# A hunt through crystals of space group F-43m for a given formation energy

We look among 13 crystals of space group F-43m for a formation energy of −2.766 eV/atom, within 0.100 eV/atom. The formation energy is computed for a single candidate at a time, using RPBE in SIESTA. For each candidate, the table shows its known mean atomic mass.

| candidate | mean atomic mass (u) |
|---|---|
| ZnAl4CdO8 | 29.55 |
| Al5AgSe8 | 62.47 |
| Al5AgTe8 | 90.26 |
| BaSrHfTiO6 | 54.73 |
| CsRbPtCl6 | 69.57 |
| TiSiO4 | 23.32 |
| Al5AgS8 | 35.66 |
| KNaNbSbO6 | 37.27 |
| Sc4ZnCdO8 | 34.69 |
| Ni2AgSn | 85.99 |
| CaLiZn2 | 44.44 |
| HfSiO4 | 45.10 |
| Li2AgSn | 60.12 |

For crystals of space group F-43m, earlier results point one way. When the mean atomic mass is higher, the formation energy is mostly higher too. That helps decide which candidate to try.

1. For ZnAl4CdO8, the first candidate, the formation energy is −2.373 eV/atom.
2. Too high. TiSiO4 has a lower mean atomic mass, namely 23.32 u, so it comes next. It gives −2.727 eV/atom.

That is close enough to −2.766 eV/atom. The search among the crystals ends here.